The ionisation energy across films that contain magnesium: finding a match

In this exercise we look among 12 films that contain magnesium for one with an ionisation energy of 5.88 eV, within 0.10 eV. The ionisation energy is calculated for one candidate at a time with HSE06@PBE in GPAW. The crystal structures used here had been relaxed beforehand with PBE.

For every candidate the band gap is known from earlier calculations, and the table below summarises these values.

| candidate | crystal structure | film | band gap (eV) |
|---|---|---|---|
| MgZn2O3(010) | Imm2 | 19.6 Å | 3.17 |
| MgSiO3(001) | C2/c | 9.9 Å | 4.77 |
| Mg2Zn3SnSe3S3(10-10) | P31m | 18.1 Å | 1.93 |
| CaMgS2(001) | – | 10 Å, Ca at the surface | 3.90 |
| Mg6Te2SeS3(10-10) | P31m | 12.8 Å | 3.33 |
| CaMgC4(010) | Cm | 3.7 Å | 4.67 |
| MgSe(110) | rock salt | 5.8 Å | 0.97 |
| MgZn5O6(10-10) | P31m | 9.9 Å | 3.21 |
| MgZnSeS(11-20) | P3m1 | 8.1 Å | 3.56 |
| Mg2Ge(111) | antifluorite | 11.1 Å | 0.96 |
| MgC2(001) | I4/mmm | 5.6 Å | 4.56 |
| Mg2As2O7(110) | C2/m | 5.2 Å | 5.01 |

The choice of candidates is guided by earlier results for films that contain magnesium, in which a larger band gap mostly comes with a higher ionisation energy.

The first candidate is MgZn5O6(10-10), and the calculation gives 7.73 eV. Since we are above the target, the next candidate should have a smaller band gap. We choose Mg2Zn3SnSe3S3(10-10), whose band gap is 1.93 eV, and get 5.20 eV. Too low. A crystal with a larger band gap should bring us closer, so we try MgZn2O3(010) with 3.17 eV, which gives 7.63 eV. After three runs, the search ends without a match. Judging by the results so far and the rule that guided the search, the crystal we want should have a band gap between 1.93 eV and 3.17 eV, yet none of the untried candidates falls in that range. The closest result was that of Mg2Zn3SnSe3S3(10-10), at 5.20 eV.